## YN (rock salt): setting the Poisson's ratio with the share of Y replaced by Lu

Using PBE in VASP, we look for the share of Y replaced by Lu that brings the Poisson's ratio of YN (rock salt) to 0.1934, with a tolerance of 0.0008. The available settings are limited to 0, 25, 50 and 100 %.

The first calculation is done at 100 %. It comes out at 0.1818. The first run already used a setting at one end of the range, and its result came out too low. That leaves only the settings on one side, so the next run uses 50 %, which gives 0.1900. From a straight line through the previous two runs, the estimate is about 29 %. The next run is at 25 %, as near to it as we can get, giving 0.1937. The result is close enough to the target, so we are done after three runs.

For reference, here are all of these runs again, in the order they were carried out.

\begin{tabular}{lr}
\hline
share replaced (\%) & Poisson's ratio \\
\hline
100 & 0.1818 \\
50 & 0.1900 \\
25 & 0.1937 \\
\hline
\end{tabular}